PW91 calculations in GPAW are used to find the biaxial strain in the (111) plane that gives LiAu (CsCl type) a mean nearest-neighbour distance of 2.6908 Å. A result within 0.0020 Å counts as a match. The choice of setting is limited to 0, +1, +2 and +3 %.

The first calculation is done at +1 %. It gives 2.7028 Å. Too high. A single run cannot show the direction, so +2 % is tried next. It gives 2.6900 Å. The result meets the target within the tolerance. No further runs are needed.